### Setting the mean nearest-neighbour distance of Sc2O3 (Pnma) by varying the share of Sc replaced by Y

The aim of this part is to find the share of Sc replaced by Y at which the mean nearest-neighbour distance of Sc2O3 (Pnma) reaches 2.222 Å, to within 0.008 Å, using PBEsol calculations in the unnamed plane-wave code. Only the settings 0, 25, 50, 87.5 and 100 % were available for the runs.

Starting at 0 %, the calculation returns 2.086 Å. A value below the target was obtained in the first run, which used a setting at one end of the range. The search is therefore continued on the one remaining side, with 50 %. The result is 2.164 Å. The last two runs give a straight line that meets the target at roughly 87 %, and the run at the closest available setting, 87.5 %, gives 2.225 Å. This value is sufficiently close to the target, and so no further runs were needed.